## Adjustment of the pressure for a chosen density of PdTe2 (Pa-3)

I searched for the pressure at which the calculated density of PdTe2 (Pa-3) equals 8.777 g/cm³ within 0.020 g/cm³. All runs used PBEsol in VASP 6.6.1. I could run the calculations only at the following settings: 0, 1, 2, 3 and 4 GPa.

My first calculation was made at 0 GPa and gave 8.450 g/cm³. The last result was too low, and because pressure raises the density, the following run used 1 GPa. It returned 8.539 g/cm³. According to a linear estimate, the target lies at about 3.7 GPa. The run at 4 GPa, as close to this as the settings allow, gave 8.787 g/cm³. Since this value lies within the tolerance, no further runs were needed, and the search took three runs in total.